# Which strain along [0001] under uniaxial stress sets the volume per atom of InSe (P-6m2) to a given value

Question: at what strain along [0001] under uniaxial stress does the volume per atom of InSe (P-6m2) reach 30.11 Å³, within 0.03 Å³? I answered this with r2SCAN+D3(BJ) calculations in the unnamed code. The setting can only take the values 0, +0.8, +1.6 and +2.4 %.

First run, at +0.8 %: 29.74 Å³.
Current result: too low. Stretching a crystal usually gives it more volume, so the correction points one way, and +1.6 % is the next run. It gives 29.93 Å³.
The last two runs, joined by a straight line, reach the target at roughly +2.36 %. At +2.4 %, the nearest possible setting, the result is 30.12 Å³.
The target was 30.11 Å³, and this result is within the tolerance, which ends the search.